### Using strain along [0001] under uniaxial stress to adjust the band gap of Cd3Te2Se (P3m1)

The question is this. At which strain along [0001] under uniaxial stress does the band gap of Cd3Te2Se (P3m1) reach 0.220 eV, within 0.010 eV? We answer it with calculations using LDA in GPAW 26.7.0. The choice is restricted. Runs are possible at -3.6, -2.4, -1.2 and 0 %, and not at values in between.

The search begins at −1.2 %, and this run gives 0.244 eV.

That is too high. One run does not show which way to go, so a second run follows at −3.6 %. It gives 0.351 eV.

The last step went the wrong way. The next run is on the other side, at 0 %, and gives 0.194 eV.

No available setting meets the target. Between the neighbours −1.2 % and 0 % the result crosses 0.220 eV, but both miss it by more than the tolerance. The nearer one is −1.2 %, which gives 0.244 eV. Drawing a straight line between them, we would expect the target at about −0.6 %.